### Screening crystals of three elements by transverse speed of sound

Using PBEsol in VASP 6.6.1, we calculate the transverse speed of sound of 12 crystals of three elements one after another until one reaches 3.39 km/s within 0.10 km/s.

For each candidate, the volume per atom is known from earlier calculations and appears in the table below.

```
candidate         structure  volume per atom (Å³)
NbAlC2                 R-3m                  10.3
HfCo2Si              P4/mmm                  12.5
AgWO3      cubic perovskite                  11.8
LuNiSb         half-Heusler                  19.7
HfNiSi4                R-3m                  15.2
AlGaCo2             Heusler                  11.3
Mg2TeSe                R-3m                  22.9
Ti3VN4                Pm-3m                   9.1
BaLiP              P6_3/mmc                  24.7
YHf2B6                 R-3m                  10.4
YTiGa                P4/nmm                  20.9
ZnWO4                 F-43m                  25.9
```

For crystals of three elements, earlier results link a larger volume per atom to a lower transverse speed of sound in most cases, which directs the search.

1. The search begins with LuNiSb, which yields 2.61 km/s.
2. To bring the value up, we select HfNiSi4, whose volume per atom of 15.2 Å³ is smaller, and obtain 3.37 km/s.

HfNiSi4 meets the target with 3.37 km/s, after two runs.